**Screening crystals that contain zinc for a target Fermi velocity**

Of 12 crystals that contain zinc, which reaches a Fermi velocity of 5.4 ×10⁵ m/s (tolerance 0.3 ×10⁵ m/s)? Each candidate is calculated in turn with PBE in the unnamed plane-wave code.

Earlier calculations give the following mean nearest-neighbour distance for the candidates.

```
candidate           mean nearest-neighbour distance (Å)
NbZn3 (Cu3Au type)                               2.7843
ZnPd (P4/mmm)                                    2.6709
ZnSiSb2 (R3m)                                    2.6117
BaZnGaPt (R3m)                                   2.7822
ZnNi2Ge (Heusler)                                2.5180
ZnCdPt2 (P4/mmm)                                 2.7248
MgZn (Pmma)                                      2.8506
LaZnGaPt (R3m)                                   2.7271
ZnCuO2 (P-4m2)                                   1.9847
Mg2ZnAg (Heusler)                                2.8747
ZrZn2Ge (P4/mmm)                                 2.8122
ZnIn2Ag (Heusler)                                3.0572
```

Among crystals that contain zinc, those with a larger mean nearest-neighbour distance have mostly had a higher Fermi velocity in earlier results. The choice follows this trend. First run on ZrZn2Ge: 6.9 ×10⁵ m/s. Since the value is above the target, LaZnGaPt follows, with its smaller mean nearest-neighbour distance of 2.7271 Å. It gives 3.9 ×10⁵ m/s. Linear estimate from the last two results: mean nearest-neighbour distance about 2.7696 Å. Closest remaining candidate BaZnGaPt (2.7822 Å) gives 5.3 ×10⁵ m/s. The target was 5.4 ×10⁵ m/s, and this crystal meets it. Search stopped after three runs.